Target: a substitution energy of 0.467 eV, within 0.050 eV, among 11 cadmium-doped crystals that contain tin. Calculations run one candidate at a time, with PET-MAD-S 1.6 in UPET 0.3.1. From earlier calculations, change in volume per atom for each candidate is as follows.

| candidate | crystal structure | defect | change in volume (%) |
|---|---|---|---|
| Cu2ZnSnS4 | I-42m | Cd-doped, cell of 40 atoms | 2.0 |
| Pd5GeSn | P4/mmm | Cd-doped, cell of 28 atoms | −0.1 |
| Cu3Ag3Sn2 | Pmm2 | Cd-doped, −0.75% biaxial strain in the (100) plane, cell of 32 atoms | 0.6 |
| Ni3Sn | P6_3/mmc | Cd-doped, cell of 24 atoms | 0.0 |
| Cu2SnBi | P-6m2 | Cd-doped, cell of 32 atoms | −0.4 |
| In2Ag3Sn | P4/mmm | Cd-doped, cell of 24 atoms | −0.7 |
| MgRuSn4 | I4/mcm | Cd-doped, cell of 24 atoms | 0.8 |
| In3Au2Sn | R3m | Cd-doped, cell of 24 atoms | −0.9 |
| Ag2HgSnTe2Se2 | Fmm2 | Cd-doped, cell of 32 atoms | −0.1 |
| Ag5HgSn2 | Pm | Cd-doped, cell of 32 atoms | −0.9 |
| ZnSnAsP | Pmm2 | Cd-doped, cell of 32 atoms | 1.4 |

For cadmium-doped crystals that contain tin, earlier calculations found a higher substitution energy mostly where the change in volume per atom is larger. The next candidate is picked on that basis. The search begins with Cd-doped Cu2SnBi, whose substitution energy is 0.176 eV. That is below the target, so the next candidate should have a larger change in volume per atom: Cd-doped Ni3Sn, whose change in volume per atom is 0.0 %. It gives 1.109 eV. The value lies above the target. A smaller change in volume per atom is called for, and Cd-doped Pd5GeSn, at −0.1 %, gives 0.481 eV. That matches the target of 0.467 eV within the tolerance. Search done after three runs.